Which of the crystals of four elements comes closest to a target maximum zone-centre phonon frequency without LO shift?

Among 12 crystals of four elements, one with a maximum zone-centre phonon frequency without LO shift of 1308 cm⁻¹, within 30 cm⁻¹, is to be found. Candidates are calculated one by one with MACE-MPA-0 in MACE.

To guide the search, we use the mean atomic mass of each candidate, which is already available:

| candidate | mean atomic mass (u) |
|---|---|
| AlGa2Sb2As (Imm2) | 80.81 |
| LaAl2BO6 (R32) | 29.97 |
| Co2PtRu2Si10 (R3m) | 53.06 |
| Na2TaNbO6 (P4/m) | 41.58 |
| La2SnPbO6 (P4/mmm) | 69.97 |
| ZnCdHgTe3 (Imm2) | 126.86 |
| AlGa2In3P6 (Cm) | 58.06 |
| ZrTi2Pb3O9 (P4mm) | 63.50 |
| CoCuSbAs (P3m1) | 79.79 |
| CdCuC2O6 (R-3) | 29.60 |
| ZrTaPb2O6 (P4/mmm) | 78.26 |
| Na2TaNbO6 (C2/c) | 41.58 |

Since earlier results for crystals of four elements show the maximum zone-centre phonon frequency without LO shift mostly falling as the mean atomic mass rises, we choose candidates with this in mind.

Starting with Na2TaNbO6 (C2/c), we find a maximum zone-centre phonon frequency without LO shift of 724 cm⁻¹. Too low. We therefore choose CdCuC2O6, whose mean atomic mass is lower (29.60 u), and find 1323 cm⁻¹. Since this crystal meets the target, the search is finished after two runs.